The problem is to find which of 12 crystals that contain zinc has a band gap of 2.189 eV, within 0.100 eV. The band gap is calculated with PBEsol+D3(BJ) in Quantum ESPRESSO, for one candidate at a time. The structures on which these results rest had been relaxed with PBEsol beforehand. Each candidate's mean atomic mass is known already, and the table below lists it.

```
candidate	mean atomic mass (u)
HgZnTe2 (P4/mmm)	130.29
ZnAlAuO4 (R3m)	50.48
Mg6ZnS7 (R-3m)	31.12
Mg3ZnSiGeO8 (P3m1)	26.21
Zn2SeS (P3m1)	60.45
Mg3ZnSi2O8 (P-3m1)	23.03
MgZn3S4 (P3m1)	43.59
ZnCdSn2O6 (R3)	51.12
Zn3SeS2 (P3m1)	56.54
Mg3ZnSe4 (C2/m)	56.77
MgZnCd2S4 (P3m1)	55.34
Mg3ZnO4 (C2/m)	25.29
```

Since earlier results for crystals that contain zinc show that a higher mean atomic mass mostly accompanies a smaller band gap, we let the mean atomic mass guide the choice.

Starting with HgZnTe2, we obtain 0.000 eV. Since the value is too low, the next candidate should have a lower mean atomic mass. We choose Mg3ZnSe4 (56.77 u), which gives 0.828 eV. As the result is too low, we proceed to Mg3ZnSiGeO8, whose mean atomic mass of 26.21 u is lower. The calculation gives 3.349 eV. The last two results suggest, on a straight line, a mean atomic mass of about 40.27 u. We therefore calculate MgZn3S4, whose mean atomic mass of 43.59 u is the closest remaining, and obtain 2.251 eV. The value is within the tolerance of the target, and this crystal is the one sought.